Sought: the pressure that gives ZrW2Mo (P2/m) a lattice parameter c of 5.27 Å, within 0.01 Å. All runs were made with EAM in LAMMPS. No settings other than 0, 5, 10 and 20 GPa were considered in the calculations.

The search is started at 0 GPa, where 5.34 Å is obtained.

The next run used 10 GPa, which gave 5.27 Å. This setting was chosen on the side indicated by physics, since pressure usually shortens the lattice parameters and the preceding value was too high. The target 5.27 Å is thereby reached within the tolerance, and no further runs were made.